### Search over strain along [010] under uniaxial stress for a set minimum direct gap of Zn4SiGe3N8 (P1)

Target: a minimum direct gap of 2.36 eV for Zn4SiGe3N8 (P1), within 0.01 eV. To get there, the strain along [010] under uniaxial stress is changed and each run is calculated in the unnamed plane-wave code with r2SCAN. Runs can be done only at -2.4, -1.2, 0, +1.2 and +2.4 %.

First run at -1.2 %: 2.46 eV. With the value above target, the next run goes to -2.4 % to see the trend. It gives 2.47 eV. Since the value moved away from the target, 0 % on the opposite side is tried: 2.44 eV.

The last step went the right way but not far enough. Further on, at +1.2 %, the value is 2.40 eV. Drawing a straight line through the two latest results points to roughly +2.4 %. At +2.4 %, the nearest setting, the value is 2.36 eV. This meets the target of 2.36 eV. Search ends.